Task: determine the share of In replaced by Al for which the maximum gap near the Fermi level of InSe (R3m) equals 0.377 eV to within 0.010 eV, using LDA calculations in VASP 6.6.1. The geometries used here come from relaxations with HSE06+D3. The available settings are 0, 7.14, 12.5 and 25 %. Runs cannot be performed anywhere else.

At 7.14 % the result is 0.339 eV. The result is too low. To find the direction a second run is needed: at 0 % it gives 0.240 eV.

Reversing direction, at 12.5 % the result is 0.400 eV. Between the neighbouring settings 7.14 % and 12.5 % the result passes 0.377 eV, but neither comes within the tolerance. The best available is 12.5 %, giving 0.400 eV. Drawing a straight line between the two results, the target would be reached at about 10.5 %.